I looked for the pressure at which the band gap of Mg4ZnCdO6 (P2/m) comes to 2.823 eV, within 0.020 eV, using PBEsol in VASP. We can only run the calculations at 0, 4, 8, 12 and 16 GPa.

At 0 GPa, the first run gives 2.412 eV. With the first run at the limit of the range giving a value that was too low, every remaining setting lies on one side of it. Next in line was 4 GPa, which gave 2.544 eV. The linear estimate from the last two runs is about 12.5 GPa. The closest setting available is 12 GPa, giving 2.782 eV. Right direction, too short a step. Going further, to 16 GPa, gives 2.890 eV. There is no setting that meets 2.823 eV within the tolerance. The results for the neighbouring settings 12 GPa and 16 GPa lie on either side of it, and neither is close enough. 12 GPa is the closer one, at 2.782 eV. Joining the two results with a straight line gives about 13.5 GPa for the target.